### Searching crystals of space group P-3m1 that contain antimony for a wanted Young's modulus

The question is which of 13 crystals of space group P-3m1 that contain antimony has a Young's modulus of 76.7 GPa, within 2.0 GPa. The Young's modulus is calculated for one candidate at a time with PET-OMat-S in UPET.

Below, the candidates are listed with their mean nearest-neighbour distance, taken from earlier calculations.

```
candidate,mean nearest-neighbour distance (Å)
Bi2SbTe3,3.2116
BaSrIn4Sb4,3.0060
Mn3Zn2Co6Sb,2.4432
NiAuSb2,2.6826
FeHgSb2,2.6918
CuAgSb2,2.7476
CuAuSb2,2.7388
AuSn2Sb,2.9830
ScMn2Sb2,2.7416
YMn2Sb2,2.7856
MgSb2C2,2.2818
CaMg2Sb2,2.9524
NiAgSb2,2.6789
```

The choice is guided by earlier results for crystals of space group P-3m1 that contain antimony. In these, crystals with a larger mean nearest-neighbour distance mostly have a lower Young's modulus.

Starting with ScMn2Sb2, the Young's modulus is 41.0 GPa. That is too low, so the next candidate should have a smaller mean nearest-neighbour distance: NiAgSb2, with 2.6789 Å. It gives 76.5 GPa. The search is complete after two runs, since this crystal is the one that was looked for.